**Finding the biaxial strain in the (010) plane that gives GeSnSe2 (Pmn2_1) a chosen volume per atom**

What biaxial strain in the (010) plane gives GeSnSe2 (Pmn2_1) a volume per atom of 25.912 Å³, within 0.070 Å³? rev-vdW-DF2 calculations in VASP provide the answer. Calculations are available only at 0, +1.2, +2.4 and +3.6 %.

Starting at 0 %, the value is 25.427 Å³.

The value so far is too low. Since stretching a crystal usually gives it more volume, the next setting is +1.2 %, which gives 25.875 Å³.

That is close enough to 25.912 Å³. The search needed two runs in all.